**Matching a target formation energy among crystals that contain ruthenium**

This brief searches 13 crystals that contain ruthenium for one whose formation energy is −0.532 eV/atom, to within 0.080 eV/atom. Each candidate is calculated in turn with SevenNet-l3i5, using SevenNet 0.13.0. The table lists the mean nearest-neighbour distance of each candidate, taken from earlier calculations.

```
candidate     structure  mean nearest-neighbour distance (Å)
RbRu2BiO6        P4/mmm                                2.142
CoRu2Sn           Pm-3m                                2.605
TiRuBi2O6        P4/mmm                                2.127
BaRuBi2          I4/mmm                                3.091
AlCuIrRu           P4mm                                2.567
Co2Ni2RuSi10        R3m                                2.315
MnRu5Sn6           C2/m                                2.655
TiRuO4             Cmmm                                1.978
Ni3Ru5            Im-3m                                2.547
MgZrRuSn          F-43m                                2.924
LiRuSn4          I4/mcm                                2.829
Sr2CaRu3O9       P4/mmm                                2.139
Ru4SiPb           P-6m2                                2.567
```

The choice here is guided by earlier results for crystals that contain ruthenium: a larger mean nearest-neighbour distance mostly comes with a higher formation energy.

We start with Ru4SiPb, which gives 0.286 eV/atom. To bring the value down, the search moves to a smaller mean nearest-neighbour distance. With 2.139 Å, Sr2CaRu3O9 is chosen, and it gives −1.705 eV/atom. A linear estimate from the last two results places the target near a mean nearest-neighbour distance of 2.391 Å. The closest remaining candidate is Co2Ni2RuSi10 (2.315 Å), which yields −0.438 eV/atom. This is too high, so a crystal with a smaller mean nearest-neighbour distance is tried next: RbRu2BiO6, whose mean nearest-neighbour distance is 2.142 Å. It gives −0.991 eV/atom. The search ends here without a match. From the results so far and the rule that guided the search, the wanted crystal should have a mean nearest-neighbour distance between 2.142 Å and 2.315 Å, but none of the untried candidates falls in that range. The closest result came from Co2Ni2RuSi10, at −0.438 eV/atom.